Among 8 films that contain mercury, we look for one with a band gap of 0.764 eV, within 0.040 eV, calculating the band gap with PBEsol in VASP for one candidate at a time.

For reference, the table below lists the mean nearest-neighbour distance of each candidate, taken from earlier calculations.

| candidate | crystal structure | film | mean nearest-neighbour distance (Å) |
|---|---|---|---|
| HgPt3(111) | Cu3Au type | 4.6 Å | 2.731 |
| K2AgHg3(110) | – | 9 Å, Ag at the surface | 3.004 |
| Hg2TeSe(11-20) | R3m | 11.2 Å | 2.662 |
| Hg5TeSe4(100) | I-4m2 | 8.8 Å | 2.619 |
| YHg(110) | CsCl type | 10.4 Å | 3.133 |
| CdHgTeS(11-20) | R3m | 8.7 Å | 2.557 |
| HgS(10-10) | P6_3mc | 3.6 Å | 2.360 |
| Mg3Zn2HgO6(100) | C2 | 14.7 Å | 1.964 |

In earlier results for films that contain mercury, candidates with a larger mean nearest-neighbour distance mostly had a smaller band gap, so we let the mean nearest-neighbour distance steer the search. The search starts with Hg5TeSe4(100), which gives 0.459 eV. Being below the target, this calls for a candidate with a smaller mean nearest-neighbour distance. HgS(10-10), at 2.360 Å, gives 0.787 eV. This is close enough to 0.764 eV to satisfy the tolerance, and we take this crystal as the result.